Screening of crystals that contain niobium for a set transverse speed of sound

Here, 10 crystals that contain niobium are candidates, and the task is to find one whose transverse speed of sound is 3.059 km/s, within 0.040 km/s. Transverse speed of sound is calculated for each in turn with SevenNet-0 in SevenNet.

Earlier calculations give the mean nearest-neighbour distance for each candidate, as listed below.

```
candidate    structure  mean nearest-neighbour distance (Å)
Nb2Mn3Mo          R-3m                                 2.62
Sr4HfNb3O12        P-1                                 2.16
NbCo10Mo           R-3                                 2.50
Nb3Ni            Pm-3n                                 2.63
Sr2NbRuO6       P4/mmm                                 2.15
Nb6PC5           P-31m                                 2.26
Nb2Co3Mo          R-3m                                 2.59
TaNbSiC            R3m                                 2.33
Nb6CN2           P-31m                                 2.19
Sr2ZrNbO6         C2/m                                 2.16
```

Among crystals that contain niobium, a larger mean nearest-neighbour distance has mostly gone with a lower transverse speed of sound in earlier results. The search uses this as a guide.

1. The first candidate is Sr2NbRuO6, with a transverse speed of sound of 3.270 km/s.
2. Nb6PC5 follows, as its mean nearest-neighbour distance of 2.26 Å is larger and the last result was too high. The result is 2.335 km/s.
3. Sr4HfNb3O12 follows, as its mean nearest-neighbour distance of 2.16 Å is smaller and the last result was too low. The result is 3.085 km/s.

This matches the target of 3.059 km/s within the tolerance, and after three runs the crystal sought has been found.